Determination of the pressure that yields a prescribed minimum direct gap in WMoO6 (Amm2)

For WMoO6 (Amm2), the pressure giving a minimum direct gap of 1.24 eV within 0.01 eV is searched for, using vdW-DF2 as implemented in SIESTA 5.4.2. The settings considered here are restricted to 0, 1.5, 3, 4.5 and 6 GPa.

Starting at 0 GPa, the calculation gives 1.36 eV.

The first calculation used the setting at one end of the range and gave a value above the target. The search was accordingly restricted to the remaining side, where 1.5 GPa yielded 1.30 eV.

A straight line through the last two runs reaches the target at about 3.0 GPa. The nearest available setting, 3 GPa, gives 1.27 eV.

A linear estimate from the last two runs places the target near 4.5 GPa. The closest setting available is 4.5 GPa, and it yields 1.23 eV.

With this value, the target of 1.24 eV is met within the tolerance, so the search was ended after four runs.